Calculations with RPBE in SIESTA 5.4.2 are carried out on 12 crystals of space group I4/mmm, one at a time, to find one with a density of 2.805 g/cm³, within 0.400 g/cm³.

For all candidates, the mean atomic mass is available in advance. The values are as follows.

```
candidate  mean atomic mass (u)
Al2Co                     37.63
Al3W                      66.20
Hf2Pd                    154.47
Zr2Cu                     82.00
Nb2O5                     37.97
Pt2Si                    139.41
Ta2O5                     63.13
V2O5                      25.98
Hf2Ag                    154.95
Al2Ni                     37.55
SnPb4Se5                 134.24
MgN2                      17.44
```

Among crystals of space group I4/mmm, a higher mean atomic mass has mostly been found together with a higher density in earlier results, and the search is directed accordingly.

1. The first candidate is Nb2O5, whose density comes out as 3.240 g/cm³.
2. Since the result exceeds the target, the next candidate should have a lower mean atomic mass. Al2Ni, at 37.55 u, is selected and yields 4.587 g/cm³.
3. The calculation for Al2Ni moves the result away from the target. Since this contradicts the rule of thumb, the mean atomic mass cannot be the only relevant factor. The search proceeds with the remaining candidates. As the result is too high, a candidate with a lower mean atomic mass is taken next. For MgN2 (17.44 u), the calculation gives 2.749 g/cm³.

This crystal meets the criterion, and no further candidates need to be examined.